Finding the strain along [0001] under uniaxial stress that gives Al5GaN6 (P31m) a chosen minimum direct gap

For Al5GaN6 (P31m), we search for the strain along [0001] under uniaxial stress that brings the minimum direct gap to 4.019 eV, accepting any result within 0.007 eV. All runs use MS2 in GPAW. All calculations start from structures previously relaxed with PBEsol. Runs are available at -4.5, -3, -1.5 and 0 % and at no other settings.

The search opens with a run at 0 %, which gives 4.085 eV. With the first run at a limit of the range and its value too high, the remaining choices all lie on one side. The run at −1.5 % yields 4.064 eV. At −4.5 %, the available setting closest to the linear estimate of −4.7 % from the last two runs, the result is 3.954 eV. Fitting a straight line through the last two runs, we expect the target near −2.7 %. The closest setting available is −3 %, and there the result is 4.020 eV. With this result inside the tolerance, we stop after four runs.

The following table gathers the runs described above, kept in the order in which they were done.

```
strain (%)  minimum direct gap (eV)
0                             4.085
−1.5                          4.064
−4.5                          3.954
−3                            4.020
```